Finding a crystal of the required mean nearest-neighbour distance among crystals of space group P4_2/mnm

Runs with PBEsol in Quantum ESPRESSO are made on 14 crystals of space group P4_2/mnm, one candidate at a time, to find one with a mean nearest-neighbour distance of 1.8937 Å to within 0.0400 Å.

Each candidate's mean atomic mass is already on hand and is given in the table below.

| candidate | mean atomic mass (u) |
|---|---|
| SiO2 | 20 |
| Nb2MnO6 | 37 |
| GeO2 | 35 |
| ZnO | 41 |
| MgTa2O6 | 54 |
| InP | 73 |
| BeO | 13 |
| MgSe | 52 |
| NaO | 19 |
| BiO2 | 80 |
| SnO2 | 50 |
| In3Fe | 100 |
| MgTe | 76 |
| AlSb | 74 |

The choice is steered by earlier results for crystals of space group P4_2/mnm, in which mean atomic mass and mean nearest-neighbour distance mostly rise together, a higher mean atomic mass going with a larger mean nearest-neighbour distance. Starting with Nb2MnO6: 1.9963 Å. As the result is above the target, the next candidate should have a lower mean atomic mass. GeO2, at 35 u, comes out at 1.8828 Å. That matches the target of 1.8937 Å. Search closed after two runs.